At which strain along [1-100] under uniaxial stress does the volume per atom of WO3 (P6/mmm) come to 15.39 Å³, within 0.02 Å³? This is determined by calculations with PET-OMAD-S in UPET 0.3.1. No settings other than 0, +1, +2 and +3 % can be run.

The first run, at +2 %, gives 15.27 Å³.
Status: the value is too low. It is known that stretching a crystal usually gives it more volume. Setting +3 % lies on the side this indicates, and its result is 15.38 Å³.
This is within tolerance of the target, and the search ends.